### Target transverse speed of sound within a group of crystals of four elements

Among 12 crystals of four elements, which one has a transverse speed of sound of 3.1 km/s, within 0.1 km/s? PET-MAD-S 1.6 calculations in UPET are run for one candidate at a time. Candidates and their known mean atomic mass:

```
candidate            mean atomic mass (u)
Sc4AlGa3N8 (P-4)                       33
Hg4TeSeS2 (P3m1)                      134
YSc2In3N6 (P3m1)                       51
La2TaNbS8 (C2)                         67
AlGa4As3N2 (R3m)                       56
TaNb2VN4 (P3m1)                        59
BaYSe2F (P4/mmm)                       81
Cu4GeSnTe6 (Cm)                       101
La4MgIn3Ag8 (Pm-3m)                   112
Si4GeSnN8 (Pm)                         30
Al2Ga3Sb3N2 (Imm2)                     66
Zn2BeSeS2 (P3m1)                       47
```

For crystals of four elements, earlier results indicate that the transverse speed of sound is mostly lower where the mean atomic mass is higher. The search uses this to decide which candidate to try. La4MgIn3Ag8 is calculated first. It gives 1.0 km/s. Too low, so the search moves to a lower mean atomic mass. AlGa4As3N2 has 56 u and gives 3.1 km/s. This is the one that was looked for, with the target of 3.1 km/s met.